For 11 crystals of space group R3m, the maximum zone-centre phonon frequency without LO shift is calculated with MACE-MPA-0 in MACE, candidate by candidate, until one reaches 410 cm⁻¹ within 20 cm⁻¹. Earlier calculations provide the volume per atom for the candidates as follows.

```json
[
  {"candidate": "Ga7As3PN3", "volume per atom (Å³)": 17.95},
  {"candidate": "Sb7As", "volume per atom (Å³)": 31.23},
  {"candidate": "Y2Pt2SbP", "volume per atom (Å³)": 22.44},
  {"candidate": "Hf3TaNbMn", "volume per atom (Å³)": 19.07},
  {"candidate": "MgAlGa3CdSe8", "volume per atom (Å³)": 23.52},
  {"candidate": "LuTlSeS", "volume per atom (Å³)": 27.02},
  {"candidate": "TaNb3C3", "volume per atom (Å³)": 12.53},
  {"candidate": "Al5SbAs4", "volume per atom (Å³)": 24.45},
  {"candidate": "ZrSiC2", "volume per atom (Å³)": 13.44},
  {"candidate": "CdHg4TeS4", "volume per atom (Å³)": 28.84},
  {"candidate": "HfWSnC", "volume per atom (Å³)": 15.98}
]
```

Earlier results for crystals of space group R3m show that those with a larger volume per atom mostly have a lower maximum zone-centre phonon frequency without LO shift. The search uses this to choose the next candidate.

Calculation of CdHg4TeS4 comes first and gives 254 cm⁻¹.

The result is too low, so the next candidate has a smaller volume per atom: Y2Pt2SbP, with 22.44 Å³. It gives 218 cm⁻¹.

The rule of thumb fails for Y2Pt2SbP, whose result is further from the target. Other factors besides volume per atom play a part, and the search continues. To raise the result, the search moves to a smaller volume per atom, choosing HfWSnC (15.98 Å³). Its result is 410 cm⁻¹.

The result is close enough to the target, and the search stops at this crystal.